This search looks for the pressure that brings the volume per atom of CeO2 (fluorite) to 12.985 Å³ within 0.020 Å³. All runs use PBEsol in VASP. Runs are possible at 0, 2, 4 and 6 GPa only, so the answer has to be one of these settings.

Starting at 0 GPa, the calculation gives 13.106 Å³. With the value too high, the choice of the next setting follows from the fact that pressure lowers the volume per atom. It is 4 GPa, with a result of 12.849 Å³.

Drawing a straight line through the last two results puts the target at about 1.9 GPa. Of the available settings, 2 GPa is nearest, and it gives 12.974 Å³. That result lies close enough to 12.985 Å³, so no further run is needed.